## Step by step: setting the lattice parameter b of TiSi2 (Fddd) with the pressure

For TiSi2 (Fddd), we want to find the pressure at which the lattice parameter b comes to 8.101 Å, within 0.010 Å. We answer this with calculations using r2SCAN in the unnamed plane-wave code. Before we look for an answer, keep in mind that calculations can only be run at a fixed set of settings, namely 0, 3, 6 and 12 GPa.

The search starts at 0 GPa, where the result is 8.230 Å. At this point the result is too high. Here a basic fact helps us: pressure usually shortens the lattice parameters. Following it, we choose 3 GPa for the next run and obtain 8.165 Å. A linear estimate from the last two runs puts the target at about 6.0 GPa. The nearest setting we can use is 6 GPa, which gives 8.106 Å. This is within the tolerance, so we stop. In total the search needed three runs.